We have been working through 9 films that contain germanium to find one with an ionisation energy of 5.12 eV, within 0.10 eV, by calculating the ionisation energy of each candidate in turn with PBE+D3 in VASP 6.6.1. Structural relaxation had already been carried out with PBE before these values were calculated. For each of the candidates, the band gap is available from previous calculations, as shown below.

| candidate | crystal structure | film | band gap (eV) |
|---|---|---|---|
| SiGeSn2(001) | C2/m | 15.0 Å, H-capped | 0.23 |
| SiGeN2O(010) | Cm | 4.5 Å | 0.68 |
| MgGeN2(11-20) | P3m1 | 6.5 Å | 0.99 |
| Si2GeC(11-20) | R3m | 3.6 Å | 0.88 |
| Si2GeN4(010) | P2_1/m | 6.0 Å | 1.46 |
| Si4GeC3(010) | Cm | 8.1 Å | 0.54 |
| GeSnO4(010) | Cmmm | 13.3 Å | 0.83 |
| CaGaGeH(11-20) | P3m1 | 10.4 Å | 0.53 |
| SiGeO4(010) | P2_1/c | 8.7 Å | 2.80 |

Since earlier work on films that contain germanium found that a larger band gap usually accompanies a higher ionisation energy, the candidates were chosen with this in mind.

1. The search opened with SiGeO4(010), which gave 8.39 eV.
2. Since the value lay above the target, the next candidate was MgGeN2(11-20), which has a smaller band gap of 0.99 eV, and its calculation returned 5.07 eV.

This is the crystal that was sought, so the search ended here after two runs.